## Finding the biaxial strain in the (001) plane that gives TiCrCN (Pmmm) a chosen density

Calculations with PBE in VASP are used to find the biaxial strain in the (001) plane at which TiCrCN (Pmmm) has a density of 5.669 g/cm³, to within 0.020 g/cm³. At settings other than -1.2, 0, +1.2 and +2.4 %, no runs could be done.

Starting at +1.2 % gives a value of 5.441 g/cm³. Up to this point the value was too low. It is known that stretching a crystal usually lowers its density, so the search moved to 0 % and obtained 5.546 g/cm³. The last two runs give a linear estimate of about −1.4 %. The nearest setting to this is −1.2 %, where the result is 5.656 g/cm³. This is within the tolerance, so the search ended after three runs.